### Matching a set density within crystals that contain zirconium

We look among 11 crystals that contain zirconium for one whose density is 7.770 g/cm³, to within 0.100 g/cm³. Each candidate is calculated separately with MACE-MPA-0 in MACE. The mean atomic mass is known for all candidates. Here it is:

```json
[
  {"candidate": "Zr2SiGeO8", "structure": "I-4", "mean atomic mass (u)": 34.26},
  {"candidate": "Zr2NbSnO8", "structure": "P-4m2", "mean atomic mass (u)": 43.50},
  {"candidate": "ZrCoAs", "structure": "half-Heusler", "mean atomic mass (u)": 75.03},
  {"candidate": "ScZrHg6", "structure": "P-6m2", "mean atomic mass (u)": 167.47},
  {"candidate": "BaCaZrNbO6", "structure": "Amm2", "mean atomic mass (u)": 45.75},
  {"candidate": "Zr2Ag", "structure": "Cmmm", "mean atomic mass (u)": 96.77},
  {"candidate": "LuZr", "structure": "P-6m2", "mean atomic mass (u)": 133.10},
  {"candidate": "Zr2CN", "structure": "P3m1", "mean atomic mass (u)": 52.12},
  {"candidate": "Zr2HfTiSe8", "structure": "P-42m", "mean atomic mass (u)": 86.71},
  {"candidate": "ZrTi2N2O", "structure": "I4mm", "mean atomic mass (u)": 38.50},
  {"candidate": "Zr2Si3O10", "structure": "Imm2", "mean atomic mass (u)": 28.45}
]
```

Earlier results for crystals that contain zirconium show that those with a higher mean atomic mass mostly have a higher density. That guides the choice here. Zr2CN first. Its density is 6.832 g/cm³. Too low. So next a crystal with a higher mean atomic mass: ZrCoAs, whose mean atomic mass is 75.03 u. It gives 7.504 g/cm³. Join the last two results with a straight line and the target falls at a mean atomic mass near 84.10 u. We take Zr2HfTiSe8, with 86.71 u, and get 6.081 g/cm³. Zr2HfTiSe8 moves us away from the target instead of toward it. The mean atomic mass alone does not settle it. We go on searching. Since that is too low, we pick a crystal with a higher mean atomic mass, namely Zr2Ag at 96.77 u. It gives 7.711 g/cm³. That settles it. This crystal is the one looked for.